Which pressure gives the target density for CsGeI2Br (Pmmm)

The target was a density of 4.9 g/cm³ for CsGeI2Br (Pmmm), with a tolerance of 0.1 g/cm³, and the setting to find was the pressure. All runs used PW91 in VASP 6.6.1. The calculations could only be run at 0, 0.5, 1 and 2 GPa.

Starting at 1 GPa, I got 4.7 g/cm³. The result so far was too low, and pressure raises the density. That pointed to 2 GPa as the next setting, which gave 4.9 g/cm³. That was within the tolerance of the target, so the search stopped there.